We search for the pressure that brings the mean nearest-neighbour distance of Ba2TaBiS6 (Fm-3m) to 2.65 Å. The tolerance is 0.01 Å. All runs use PET-OMat-S in UPET. Runs are possible only at 0, 2, 4 and 8 GPa.

The search begins with a run at 0 GPa, which gives 2.70 Å. The value so far is too high. We know that pressure usually brings the atoms closer together. This points to 2 GPa as the next setting. It gives 2.68 Å. A straight line through the last two runs reaches the target at about 5.0 GPa. The nearest available setting is 4 GPa. It gives 2.66 Å. The tolerance is met, so the search ends. It took three runs in total.